Screening crystals that contain platinum for a target elastic constant C44

Which of 8 crystals that contain platinum has an elastic constant C44 of 113 GPa, within 5 GPa? We calculate the elastic constant C44 for one candidate at a time with LDA in VASP. The following table gives the known volume per atom of the candidates. All values are from earlier calculations.

| candidate | structure | volume per atom (Å³) |
|---|---|---|
| FeCoNiPt | P4mm | 11.636 |
| Be5Pt | F-43m | 8.544 |
| HfPtGe | half-Heusler | 18.597 |
| PtMoSi | half-Heusler | 16.616 |
| ZnPt3 | Cu3Au type | 14.336 |
| PtSn2 | fluorite | 22.056 |
| GaPt3 | Cu3Au type | 14.505 |
| MgPtSb | half-Heusler | 20.196 |

Earlier results for crystals that contain platinum show that those with a larger volume per atom mostly have a lower elastic constant C44. This guides the choice.

The search begins with PtMoSi, which gives 12 GPa. This is too low. So a crystal with a smaller volume per atom is next: Be5Pt, with 8.544 Å³. It gives 171 GPa. Linear estimate: a volume per atom of about 11.489 Å³. Nearest remaining candidate: FeCoNiPt (11.636 Å³). Result: 155 GPa. Above the target, so we move to a larger volume per atom. GaPt3 has 14.505 Å³ and gives 117 GPa. This is the crystal the search looked for.